The target is a Young's modulus of 187.18 GPa, with a tolerance of 7.00 GPa. We compute candidates from 11 crystals of four elements one after the other, using PBEsol in VASP 6.6.1. We take the formation energy of each candidate from earlier calculations and collect it in the table below.

```
candidate,structure,formation energy (eV/atom)
Zn4SiGeO8,P3m1,-1.76
Sr2LuFeO6,Fm-3m,-2.58
NaLiTa2O6,R32,-2.73
CaCu2SnSe4,I-42m,-0.61
Zn2Cd2Se3S,Pm,-0.61
SrZnAsF,P4/nmm,-1.91
Cd4TeSeS2,Cm,-0.52
Rb2CaZnF6,P4/mmm,-3.00
RbAu3PBr,P3m1,-0.29
TaNbAsP,Imm2,-0.87
ZnHg2Te2S,P3m1,-0.25
```

Among crystals of four elements, a higher formation energy has mostly gone together with a lower Young's modulus in earlier results, and the search makes use of this. The search opens with Cd4TeSeS2. Its Young's modulus is 41.23 GPa. To raise the result, we pick Sr2LuFeO6, whose formation energy is lower at −2.58 eV/atom. The calculation gives 192.04 GPa. The target is met by Sr2LuFeO6, with 192.04 GPa. In total we use two runs.